Setting the volume per atom of GePbO2 (Cm) by adjusting the pressure

This search targets a volume per atom of 15.796 Å³ (within 0.100 Å³) for GePbO2 (Cm) by varying the pressure. All runs use rev-vdW-DF2 in VASP. Calculations were feasible at 0, 2, 4 and 8 GPa and at no other setting.

I start at 2 GPa and obtain 16.456 Å³.

At this point my result was too high. It is known that pressure lowers the volume per atom, so the next setting I chose was 8 GPa, and it yielded 14.822 Å³.

A straight line through the last two runs reaches the target at about 4.4 GPa. The nearest available setting is 4 GPa, which gives 15.759 Å³.

This matches the target of 15.796 Å³ within the tolerance, so I stopped the search after three runs.